Target: a bulk modulus of 112.3 GPa for ScRh (CsCl type), within 3.0 GPa. The share of Rh replaced by Ag is varied in PET-OMAD-S runs with UPET 0.3.1. Calculations can be done at 0, 25, 50, 75 and 100 % and at no other settings.

At 0 %, the first run gives 139.3 GPa. Because the first run already sits at the end of the available range and its result is too high, the search continues on the one remaining side with 25 %, which yields 126.6 GPa.

Drawing a straight line through the last two results puts the target near 53 %. The closest available setting is 50 %, which gives 113.7 GPa. This meets the target of 112.3 GPa within tolerance, and no further runs are needed.